The strain along [010] under uniaxial stress is sought at which the effective electron mass of Ba2HfTiO6 (Pmm2) reaches 1.564 mₑ, within 0.010 mₑ. This is answered by calculations with PBE in CP2K 2026.2. Relaxation of the structures was done beforehand, with PBEsol. No settings other than 0, +0.75, +1.5 and +2.25 % can be used for the runs.

The first run is made at +1.5 %. It gives 1.627 mₑ. This is too high. From one run, the direction is not known. So a second run is made at +2.25 %. It gives 1.761 mₑ.

The wrong way was taken. The search turns back, to 0 %. There, 1.568 mₑ is found. This is within the tolerance, and the search ends.